Crystals of space group C2/m that contain sulfur: search for a given density

We searched 13 crystals of space group C2/m that contain sulfur for one with a density of 4.3 g/cm³ (within 0.1 g/cm³). Candidates were calculated one after another with r2SCAN+rVV10 in the unnamed code.

We used the known mean atomic mass of the candidates, listed here.

```
candidate,mean atomic mass (u)
HfSn3Se2S6,73.74
PdGeS3,55.05
Sb4Te3S3,96.60
Zr2TaS6,61.75
SnSeS,76.58
PtWSe2S2,100.16
CdPbS2,95.93
TaPtSe2S2,99.68
PtSnSe2S2,89.31
Sb2As4Te8S,106.40
NbPtSe2S2,85.01
MnPS3,36.42
Zn2SeS,60.45
```

For crystals of space group C2/m that contain sulfur, earlier results indicated that the density is mostly higher where the mean atomic mass is higher. The choice was guided by this.

1. The first candidate was PtSnSe2S2, and its density came out as 6.4 g/cm³.
2. Since the result was too high, we chose PdGeS3, with a lower mean atomic mass (55.05 u). Its result was 4.3 g/cm³.

So this was the crystal in question, found after two runs.